# Screening films with (111) faces by surface energy

Question: which of 14 films with (111) faces has a surface energy of 0.15 J/m², within 0.03 J/m²? The surface energy is calculated one candidate at a time with r2SCAN in GPAW.

The candidates and their mean nearest-neighbour distances, as found in earlier calculations, are as follows.

| candidate | crystal structure | film | mean nearest-neighbour distance (Å) |
|---|---|---|---|
| Cu2O(111) | Pn-3m | 7.3 Å | 1.84 |
| Mg2Ge(111) | antifluorite | 7.3 Å | 2.72 |
| CaCl2(111) | fluorite | 3.8 Å | 2.94 |
| LuGa3(111) | Cu3Au type | 12.0 Å | 2.87 |
| CdF2(111) | fluorite | 9.3 Å | 2.33 |
| Ge(111) | Pm-3m | 7.7 Å | 2.56 |
| Ba(111) | fcc | 3.6 Å | 4.58 |
| Rb2S(111) | antifluorite | 9.0 Å | 3.36 |
| K2Te(111) | antifluorite | 9.5 Å | 3.52 |
| Rb2SnCl6(111) | Fm-3m | 5.8 Å | 2.66 |
| Mg2Si(111) | antifluorite | 11.0 Å | 2.71 |
| Na2S(111) | antifluorite | 11.3 Å | 2.81 |
| Al2Au(111) | antifluorite | 6.9 Å | 2.57 |
| Ba2Si(111) | antifluorite | 13.9 Å | 3.48 |

In earlier results for films with (111) faces, mean nearest-neighbour distance and surface energy mostly move in opposite directions: a larger mean nearest-neighbour distance goes with a lower surface energy. The next candidate is chosen on that basis.

The first candidate is Cu2O(111). Its surface energy comes out as 0.97 J/m².

Too high, so a crystal with a larger mean nearest-neighbour distance is next: Rb2S(111) (mean nearest-neighbour distance 3.36 Å). It gives 0.17 J/m².

This crystal is the one that was looked for, and the search ends.